**Finding a match for a given effective electron mass in crystals that contain calcium**

Which of these 14 crystals that contain calcium has an effective electron mass of 0.419 mₑ, within 0.030 mₑ? We calculate the effective electron mass one candidate at a time, using PBEsol in GPAW 26.7.0.

Earlier runs already give the band gap for all candidates. See the table.

| candidate | structure | band gap (eV) |
|---|---|---|
| SrCaScVO6 | I-4 | 1.5 |
| Sr2CaGa3Sn3H3 | R3 | 0.4 |
| Ca2SbBr | P-6m2 | 1.2 |
| Sr4Ca4Ge3Sn | Pm | 0.4 |
| CaZn2As2 | P-3m1 | 0.4 |
| CaHfAl2O6 | R32 | 3.8 |
| SrCaO2 | Pnma | 3.1 |
| Ca2WTeO8 | I-4 | 2.9 |
| CaHgF4 | P4/mmm | 2.5 |
| Ca4Se3O | Pm-3m | 1.9 |
| CaCdO2 | P-3m1 | 1.2 |
| CaAl2Se4 | I-4 | 2.9 |
| SrCaHf2O6 | P4/mmm | 3.6 |
| CaF2 | fluorite | 7.2 |

In earlier results for crystals that contain calcium, band gap and effective electron mass mostly rise together. A larger band gap points to a larger effective electron mass. The next candidate is picked on that basis.

1. First candidate: SrCaHf2O6. Its effective electron mass is 0.482 mₑ.
2. Above target. Next candidate: SrCaO2, whose band gap is smaller at 3.1 eV. Result: 0.408 mₑ.

This is the crystal that was looked for. The search ends after two runs.